For HfO2 (P4_2/nmc), we search for the pressure that brings the volume per atom to 10.71 Å³, within 0.05 Å³. Each run uses PBE in VASP 6.6.1. Only the settings 0, 5, 10, 15 and 20 GPa are available for a run, and the search stays within them.

We start at 0 GPa and obtain 11.22 Å³. At this point the value is too high. The next run uses 5 GPa, because pressure lowers the volume per atom, and it gives 10.93 Å³.

The last two runs, joined by a straight line, point to about 8.8 GPa. At 10 GPa, the nearest available setting, we find 10.68 Å³. The search ends here, since the result matches 10.71 Å³ within the tolerance.